This search looks for the strain along [0001] under uniaxial stress that brings the transverse strain of Cs2O (R-3m) to 0.044 % within 0.005 %. All runs use PBE in the unnamed plane-wave code. Runs are possible at -2, -1, +1 and +2 % only, so the answer has to be one of these settings.

At +1 %, the first run yields -0.010 %. With the value too low, the choice of the next setting follows from the fact that a crystal that is stretched in one direction usually shrinks across it. It is -1 %, with a result of 0.045 %. With this value inside the tolerance, the search stops after two runs.